Search log for NaBr (rock salt): which pressure gives a minimum direct gap of 4.295 eV, with a tolerance of 0.010 eV? Each point is a PBEsol+D3(BJ) calculation in Quantum ESPRESSO. Runs can be done at 0, 0.5, 1, 1.5 and 2 GPa only.

The search starts at 0 GPa, which gives 4.239 eV. With the starting run at the edge of the range and its value too low, all remaining candidates lie on one side. Result for 1 GPa: 4.357 eV. A straight line through the last two runs reaches the target near 0.47 GPa. The nearest available setting is 0.5 GPa, which gives 4.299 eV. That is within tolerance, so the search stops here.